# Among crystals that contain hafnium, a crystal with the wanted density of states near the Fermi level

The question for this entry: which of 12 crystals that contain hafnium has a density of states near the Fermi level of 0.90 states/eV per atom, within 0.03 states/eV per atom? We calculate the density of states near the Fermi level with PBEsol in SIESTA 5.4.2, one candidate at a time. From earlier calculations we already know the mean nearest-neighbour distance of every candidate. Here they are:

| candidate | structure | mean nearest-neighbour distance (Å) |
|---|---|---|
| HfNb3N4 | Pm-3m | 2.21 |
| HfBe5 | P6/mmm | 2.21 |
| HfWSi | half-Heusler | 2.65 |
| Hf2CoPt2Si4 | Imm2 | 2.43 |
| HfMoSi2 | Pmm2 | 2.64 |
| HfGaNi2As | I4mm | 2.43 |
| ZrHfNbN3 | I4mm | 2.20 |
| Hf2Nb2N3 | R3m | 2.21 |
| Zr4HfC2N3 | R-3m | 2.28 |
| ZrHfCN | P2/m | 2.29 |
| HfV2W3 | Cmmm | 2.62 |
| ZrHfH4 | C2/m | 2.03 |

Earlier results for crystals that contain hafnium show that those with a larger mean nearest-neighbour distance mostly have a higher density of states near the Fermi level. We use this to guide the choice among the candidates. For Hf2Nb2N3, the first candidate, the density of states near the Fermi level is 0.54 states/eV per atom. Below target, so we go to Hf2CoPt2Si4, whose mean nearest-neighbour distance is larger at 2.43 Å. Result: 0.52 states/eV per atom. The value for Hf2CoPt2Si4 moved the wrong way, which shows that the mean nearest-neighbour distance is not the whole story. We keep going. To bring the value up we choose a larger mean nearest-neighbour distance: HfWSi has 2.65 Å and gives 0.90 states/eV per atom. That meets the target of 0.90 states/eV per atom within the tolerance, and the search stops here.